Which biaxial strain in the (11-20) plane gives Ti7C3N4 (R3m) a density of 5.20 g/cm³, within 0.01 g/cm³, is determined here by calculations with PBEsol in the unnamed plane-wave code. Runs could be performed at -1.5, -0.75, 0, +0.75 and +1.5 % and at no other settings.

The first run, at 0 %, gives 5.31 g/cm³. Here the value was too high, and stretching a crystal usually lowers its density. The next setting chosen on that basis was +0.75 %, giving 5.25 g/cm³.

The last two runs, joined by a straight line, point to about +1.38 %. The closest available setting, +1.5 %, gives 5.19 g/cm³. That result is within the tolerance, and no further runs were needed.